Here the question is at what biaxial strain in the (001) plane the band gap of Si2GeSnO8 (Pm) comes to 2.318 eV within 0.020 eV, and it is answered by LDA calculations run in SIESTA. For every crystal, the structure entering these calculations had first been relaxed with PBEsol. Runs are restricted to -1.5, -0.75, 0, +0.75 and +1.5 %.

The first run, at 0 %, gives 2.107 eV. With the result too low and no direction yet known, a second calculation at −0.75 % gives 2.210 eV. A linear estimate from the last two points puts the target near −1.54 %, so the next run is at −1.5 %, the closest available setting. It yields 2.319 eV. At −1.5 %, the value of 2.319 eV agrees with 2.318 eV within the tolerance.